The question is at what pressure the volume per atom of CdSe (wurtzite) reaches 24.3 Å³, to within 0.2 Å³. It is answered by calculations with Stillinger-Weber in LAMMPS. Only 0, 2, 4, 6 and 8 GPa are on offer as run settings.

A first calculation at 2 GPa comes out at 26.7 Å³. Current result too high. Physically, pressure lowers the volume per atom. That points towards 4 GPa, which returns 25.9 Å³. Drawing a straight line through the last two points puts the target near 8.0 GPa. We run the nearest available setting, 8 GPa, and get 24.4 Å³. That is near enough to 24.3 Å³. Search finished after three runs.